Calculations with r2SCAN in GPAW are used to find out at which pressure the band gap of ZnAlGaS4 (I-4) equals 3.543 eV, to within 0.004 eV. Runs are available only at the following settings: 0, 0.5, 1 and 2 GPa.

A first run is made at 0 GPa. It gives 3.481 eV. With the first run at the edge of the available settings already too low, the search can only continue in one direction. It proceeds to 1 GPa, where the result is 3.544 eV. With this result inside the tolerance, the workflow stops, having used two runs in total.